We have 10 crystals that contain platinum. We want one whose density is 12.627 g/cm³, give or take 0.300 g/cm³. Candidates are calculated one by one with SevenNet-l3i5 in SevenNet 0.13.0.

The mean atomic mass is already known for every candidate. It is listed below.

```
candidate,structure,mean atomic mass (u)
Al8Cu2PtRu,C2,53.26
Nb2CuPt,P4/mmm,111.11
Pt4Bi7Sb,R3,197.08
TiPtGe,half-Heusler,105.19
Sr2PtTeO6,C2/m,59.39
Al7Co4NiPt2,Pm,62.39
Cd2AuPtGe2,R-3m,127.02
AlPt2,P6_3/mmc,139.05
V3Pt,Pm-3n,86.98
Pt4Si3Ge3,P-6m2,108.25
```

Earlier work on crystals that contain platinum helps here. In those crystals, the density mostly rises as the mean atomic mass rises. So we pick candidates accordingly. We begin with V3Pt. It gives 10.347 g/cm³. The value falls short. We choose Cd2AuPtGe2 next, since its mean atomic mass, 127.02 u, is higher. It gives 9.632 g/cm³. Cd2AuPtGe2 does not follow the rule of thumb. Its result is further from the target. Other things besides the mean atomic mass matter, so we press on. A higher mean atomic mass should bring the value up. So we try Pt4Bi7Sb, at 197.08 u. The result is 12.512 g/cm³. The search ends here. This crystal is the one.